Finding a crystal with a given electronic permittivity among crystals of space group Fm-3m

Here it is shown how one of 9 crystals of space group Fm-3m can be found with an electronic permittivity within 0.060 of 2.413. Each calculation is made with PBEsol in Quantum ESPRESSO and covers a single candidate. The band gap of each candidate is known from earlier calculations and is listed in the following table.

```
candidate   band gap (eV)
Cs2NaLaCl6          5.080
Cs2NaScCl6          3.970
Na2PtH6             3.356
Na2TiCl6            1.938
K2SnCl6             2.334
Cs3AlF6             6.489
NaAsF6              4.909
Cs2NaYCl6           5.043
Cs2AgBiBr6          1.097
```

For crystals of space group Fm-3m, the band gap and the electronic permittivity have mostly moved in opposite directions in earlier results: a larger band gap went with a lower electronic permittivity. The next candidate is chosen on this basis.

To begin with, the electronic permittivity of Cs2AgBiBr6 is calculated. It is 5.488. This result is too high, so a crystal with a larger band gap is chosen next: Cs3AlF6, whose band gap is 6.489 eV. It gives 2.327. This result is too low, so a crystal with a smaller band gap is chosen next: Cs2NaLaCl6, whose band gap is 5.080 eV. It gives 2.793. The search ends without a match. From the results obtained so far and the rule used to guide the search, the wanted crystal is expected to have a band gap between 5.080 eV and 6.489 eV, but none of the untried candidates falls in that range. The closest result, 2.327, was obtained for Cs3AlF6.